Search over number of layers for SnS2 (CdI2 type). Goal: minimum direct gap = 1.50 eV within 0.01 eV. Runs: rVV10, VASP 6.6.1. Runs are available only at 1, 2, 3 and 4 layers.

The first calculation, at 3 layers, gives 1.53 eV.

High by more than the tolerance. Second point at 4 layers: 1.49 eV.

The result is close enough to 1.50 eV. Search ends.